For PbTiO3 (P4mm), the density is to be brought to 7.34 g/cm³, within 0.02 g/cm³, by choosing the biaxial strain in the (110) plane. Calculations with PBE in Quantum ESPRESSO at different settings settle the question. Calculations are available only at -3.6, -2.4, -1.2 and 0 %, so the answer has to be chosen from among these settings.

Starting at 0 %, the result is 7.19 g/cm³. We know that stretching a crystal usually lowers its density. With the value so far too low, this tells us to continue with -1.2 %, and that run yields 7.33 g/cm³. With 7.33 g/cm³ at -1.2 %, the target of 7.34 g/cm³ is met, and the search ends after two runs.